My goal was to find, among 11 films that contain tellurium, one whose ionisation energy comes to 4.8 eV within 0.1 eV. I ran PBE+D3(BJ) calculations in GPAW for one candidate at a time. The crystal structures I started from were relaxed with PBEsol.

Here is the band gap for each candidate, taken from earlier calculations:

| candidate | crystal structure | film | band gap (eV) |
|---|---|---|---|
| HgTe(10-10) | P3_121 | 6.5 Å | 0.5 |
| MgZnTe2(11-20) | P3m1 | 8.8 Å | 2.3 |
| GaAgTeSe(11-20) | P3m1 | 7.7 Å | 1.1 |
| BiSb3Te5Se(010) | Cm | 8.5 Å | 0.8 |
| MgZn2Te3(11-20) | P3m1 | 8.7 Å | 2.1 |
| NaSbTe2(11-20) | R-3m | 10.9 Å | 0.6 |
| Zn3TeSe2(110) | – | 12 Å, Te at the surface | 1.4 |
| MgTe(11-20) | wurtzite | 11.4 Å | 2.7 |
| Zn2TeSe(10-10) | – | 7 Å, Se at the surface | 1.9 |
| Sb4Te5Se(010) | Cm | 8.5 Å | 0.8 |
| CdTe(10-10) | wurtzite | 4.0 Å | 1.8 |

Among films that contain tellurium, a larger band gap has mostly gone with a higher ionisation energy in earlier results. I let that steer which candidate to try.

First up was GaAgTeSe(11-20), at 5.3 eV.

Too high. Next I took HgTe(10-10), whose band gap is smaller (0.5 eV), and got 4.8 eV.

That makes this the crystal I was after, matching 4.8 eV closely enough.